The search covers 9 crystals that contain tungsten and seeks a density of states near the Fermi level of 0.55 states/eV per atom, within 0.02 states/eV per atom. The density of states near the Fermi level of each candidate is calculated separately with LDA in SIESTA 5.4.2. Before these calculations, all structures were relaxed with PBEsol. The table below lists each candidate together with its mean atomic mass, which is known beforehand.

| candidate | mean atomic mass (u) |
|---|---|
| AlGaW4C2 (P-6m2) | 107.01 |
| VWSi4 (P4/mmm) | 57.85 |
| TiWN2 (P-6m2) | 64.93 |
| NiW (Pmm2) | 121.27 |
| WMo2 (Fmmm) | 125.25 |
| HfTi2WSi4 (Pm) | 71.30 |
| TaWSe4 (Cmmm) | 113.45 |
| WSiC2 (P6_3mc) | 58.99 |
| NbWSi4 (C2/m) | 64.85 |

Earlier results for crystals that contain tungsten show that those with a higher mean atomic mass mostly have a higher density of states near the Fermi level. This guides the choice of candidates.

The first candidate is NbWSi4, with a density of states near the Fermi level of 0.26 states/eV per atom. This result is too low, so the next candidate has a higher mean atomic mass: AlGaW4C2, with 107.01 u. It gives 0.55 states/eV per atom. With this result the search for a crystal matching 0.55 states/eV per atom is complete.